## Crystals that contain zinc: a search by volume per atom

Which of 14 crystals that contain zinc has a volume per atom of 9.77 Å³, within 0.70 Å³? I calculate the volume per atom with PBE in VASP, one candidate at a time.

I list the known mean atomic mass for each candidate here.

| candidate | structure | mean atomic mass (u) |
|---|---|---|
| Mg2ZnCd3O6 | C2/m | 45.60 |
| ZnS | P6_3mc | 48.72 |
| ZnCd3PbTe4Se | C222 | 119.92 |
| Mg2Zn4SeS5 | P3m1 | 45.78 |
| ZnO | rock salt | 40.69 |
| ZnSnH6 | Imma | 23.77 |
| Mg5ZnO6 | C2/m | 23.57 |
| ZnCo4NiS8 | F-43m | 44.02 |
| ZnSnTe2 | R-3m | 109.82 |
| Zr4ZnGeC2 | P-6m2 | 65.87 |
| Zn2CuAg | P4/mmm | 75.54 |
| ZnCdSn2O4 | P4/mmm | 59.90 |
| BaZnCd2O4 | P4/mmm | 61.44 |
| Zn2AuGe2 | Ccc2 | 94.60 |

Earlier results for crystals that contain zinc show that those with a higher mean atomic mass mostly have a larger volume per atom. I use this to choose the next candidate.

For Zn2CuAg, the first candidate, I get a volume per atom of 14.61 Å³.

This is too high, so I take a crystal with a lower mean atomic mass next: ZnCdSn2O4, whose mean atomic mass is 59.90 u. It gives 14.51 Å³.

Since the value is too high, I move to ZnO, whose mean atomic mass is lower at 40.69 u. The result is 10.21 Å³.

It matches the target of 9.77 Å³ within the tolerance, so this is the crystal I was looking for.